The task is to find, among 11 crystals that contain silicon, one with a transverse speed of sound of 4.309 km/s, within 0.050 km/s. Candidates are calculated one after another with PET-OMAD-S in UPET. Each candidate is listed with its mean atomic mass, which is known beforehand.

```
candidate         structure  mean atomic mass (u)
Li2SiO3              Cmc2_1                 14.99
Cd4Si2GeSnN8             P1                 50.58
OsSi              CsCl type                109.16
VCoSi          half-Heusler                 45.99
Ba2SrAl3Si3H3            R3                 44.21
Si4Ge3Sn              P-43m                 56.12
ZrHfSiGe                 Pm                 92.61
FeSi              CsCl type                 41.97
Nb2SiC                P-6m2                 56.48
HfSiO4             I4_1/amd                 45.10
Zr2TiMoSi8             Amm2                 45.91
```

The choice is guided by earlier results for crystals that contain silicon, in which a higher mean atomic mass mostly goes with a lower transverse speed of sound. The first candidate is Ba2SrAl3Si3H3, and its transverse speed of sound comes out as 3.174 km/s. Because the last result is too low, the next choice is Li2SiO3, a crystal with a lower mean atomic mass (14.99 u). It gives 4.476 km/s. The result is too high. Going to a higher mean atomic mass leads us to FeSi (mean atomic mass 41.97 u), with a result of 4.281 km/s. This crystal meets the target within the tolerance, and no further candidates need to be checked.